The density of YSc2AlN4 (C2/m) is to be brought to 4.737 g/cm³, with a tolerance of 0.010 g/cm³, by varying the biaxial strain in the (010) plane. All values are obtained from MACE-MPA-0 calculations in MACE. It is assumed that runs are possible at -1, 0, +1 and +2 % and at no other settings.

The search is begun at +2 %, where 4.529 g/cm³ is found. The next setting is fixed by the observation that stretching a crystal usually lowers its density. As the present value is too low, the run is made at +1 %. It gives 4.598 g/cm³. From a linear estimate based on the last two results, the target should be reached near −1.0 %. The run is therefore made at −1 %, the closest setting available, and 4.735 g/cm³ is obtained. This value is accepted, as it lies within the tolerance of the target.

For reference, every run is summarized below in the order of execution.

```
strain (%)  density (g/cm³)
2                     4.529
1                     4.598
−1                    4.735
```